## Strain along [001] under uniaxial stress needed for a given minimum direct gap in NaBr (rock salt)

At what strain along [001] under uniaxial stress is the minimum direct gap of NaBr (rock salt) equal to 5.021 eV, within 0.005 eV? r2SCAN calculations in GPAW 26.7.0 give the answer. The available settings are -2, -1, 0, +1 and +2 %, and no others can be run.

At 0 % the result is 4.981 eV. The value is below the target. With one run the direction is unknown, so a second run follows at −2 %. It gives 5.018 eV. The result lies within the tolerance, so no further run is needed.